**Tuning the minimum direct gap of Mg3ZnO4 (Pm-3m) by adjusting the shear strain between [001] and [110]**

At what shear strain between [001] and [110] does the minimum direct gap of Mg3ZnO4 (Pm-3m) reach 5.50 eV, to within 0.01 eV? Calculations with G0W0@PBEsol in VASP 6.6.1 answer the question. The structures used here come from an earlier relaxation with PBEsol, a different method from the one used for the values. The choice is limited, as the calculations can be carried out only at 0, +0.75, +1.5 and +2.25 %.

The opening run is made at +1.5 % and returns 5.48 eV. That is too low, and a single run does not show which way to go, so a second is made at 0 %. It gives 5.54 eV.

On a straight line through the last two points, the target falls at about +1.00 %. The closest setting we can use is +0.75 %, and it yields 5.51 eV. This falls within the tolerance of the target, and the search ends after three runs.